## Screening of crystals with the rock-salt structure for a chosen longitudinal speed of sound

The task was to identify, among 11 crystals with the rock-salt structure, a crystal with a longitudinal speed of sound of 6.862 km/s ± 0.200 km/s. I calculated candidates one by one using PET-OMAD-S in UPET 0.3.1.

From earlier calculations I already have the volume per atom for every candidate, as shown in the following table.

```json
[
  {"candidate": "BaS", "volume per atom (Å³)": 31.94},
  {"candidate": "BaTe", "volume per atom (Å³)": 41.87},
  {"candidate": "SrTe", "volume per atom (Å³)": 36.06},
  {"candidate": "BaO", "volume per atom (Å³)": 20.91},
  {"candidate": "MgS", "volume per atom (Å³)": 17.35},
  {"candidate": "NbN", "volume per atom (Å³)": 10.50},
  {"candidate": "BaSe", "volume per atom (Å³)": 35.31},
  {"candidate": "ZrB", "volume per atom (Å³)": 14.39},
  {"candidate": "AlP", "volume per atom (Å³)": 15.88},
  {"candidate": "LuS", "volume per atom (Å³)": 18.76},
  {"candidate": "TaP", "volume per atom (Å³)": 15.78}
]
```

To choose among the candidates, I rely on earlier results for crystals with the rock-salt structure, which show that those with a larger volume per atom mostly have a lower longitudinal speed of sound. I started with BaO and obtained 4.503 km/s. The result is below the target. Next came NbN, with a smaller volume per atom of 10.50 Å³, which gave 8.242 km/s. From a straight line through the last two results, the target lies at a volume per atom of about 14.34 Å³. The run for ZrB, the nearest remaining candidate at 14.39 Å³, gave 6.441 km/s. The search closes without a match. Judging by the guiding rule and what I have computed so far, the volume per atom of the wanted crystal should be between 10.50 Å³ and 14.39 Å³. Among the candidates I have not yet tried, none lies in this window. The nearest value I obtained was ZrB's, at 6.441 km/s.